This search looks for the pressure at which the lattice parameter a of PbTe (CsCl type) comes to 3.8911 Å, within 0.0060 Å, using HSE06 in the unnamed plane-wave code. We can run calculations only at 0, 1.5, 3 and 4.5 GPa.

We start at 0 GPa and obtain 3.9689 Å. The value so far is too high. Since pressure usually shortens the lattice parameters, the search moves to 3 GPa, which gives 3.8908 Å. This value falls within the tolerance, and the search concludes.